### Search among crystals that contain aluminium for a target formation energy

This section searches 14 crystals that contain aluminium for a formation energy of -2.667 eV/atom, within 0.100 eV/atom. Each candidate is calculated in turn with PBE in VASP.

The table shows the volume per atom for each candidate. These values were obtained in earlier calculations.

| candidate | structure | volume per atom (Å³) |
|---|---|---|
| ZrAl2Ge | Pmm2 | 18.18 |
| TiAl2Ag | Heusler | 16.47 |
| AlIn3BiP3 | Amm2 | 24.17 |
| TiAl2GaSb2As2 | P-4m2 | 27.08 |
| Ba7V2Al11 | P-3m1 | 27.23 |
| YScAl2O6 | P3m1 | 11.08 |
| LiTi2AlO6 | Pmm2 | 13.34 |
| AlInP2 | P-4m2 | 23.42 |
| Ti6Al16Co7 | Fm-3m | 14.06 |
| AlCuPt2 | P4/mmm | 14.11 |
| AlGa4Sb4As | Cm | 28.77 |
| Ti2AlGa | Pmmm | 15.95 |
| TbAl9Ni3 | R32 | 16.19 |
| AlInBiAs | Pm | 31.14 |

Among crystals that contain aluminium, a larger volume per atom mostly goes with a higher formation energy. The search uses this to pick candidates.

1. The search starts with Ti6Al16Co7. The result is -0.511 eV/atom.
2. The value is above the target. The next candidate should have a smaller volume per atom. YScAl2O6 has 11.08 Å³, and it gives -2.903 eV/atom.
3. A linear estimate gives about 11.37 Å³ for the volume per atom. Among the remaining crystals, LiTi2AlO6 at 13.34 Å³ is nearest. It gives -2.734 eV/atom.

This is within the tolerance. This crystal is the one sought.